Using LDA in Quantum ESPRESSO, we calculate the band gap of 9 crystals that contain germanium one by one until a value of 1.283 eV, within 0.100 eV, turns up. The geometries were taken from an earlier relaxation with PBEsol. The mean atomic masses of all candidates are available beforehand and listed here:

| candidate | structure | mean atomic mass (u) |
|---|---|---|
| Pt4Si3Ge | Pm | 117.15 |
| Ru4Si3Ge | R3 | 70.15 |
| TaAlGe2O6 | P4/mmm | 44.92 |
| Mg2SiGeO6 | Cm | 24.53 |
| PdPtGe2 | Pmn2_1 | 111.69 |
| Mg2GeO4 | I-42d | 26.46 |
| Pt2Ge | P6_3/mmc | 154.26 |
| Ti2GeO6 | C222 | 29.37 |
| Ni2PdPtSi2Ge2 | Pm | 77.54 |

Earlier results for crystals that contain germanium point to a trend. A higher mean atomic mass mostly comes with a smaller band gap, so we pick candidates accordingly.

The first candidate is Ru4Si3Ge, with a band gap of 0.182 eV. The result is below the target, which points to a crystal with a lower mean atomic mass. For Ti2GeO6, with a mean atomic mass of 29.37 u, the value obtained is 3.722 eV. Following a straight line through the last two points, we look for a mean atomic mass near 57.47 u. That leads to TaAlGe2O6 (44.92 u), with a result of 1.276 eV. This crystal meets the target, and the search ends after three runs.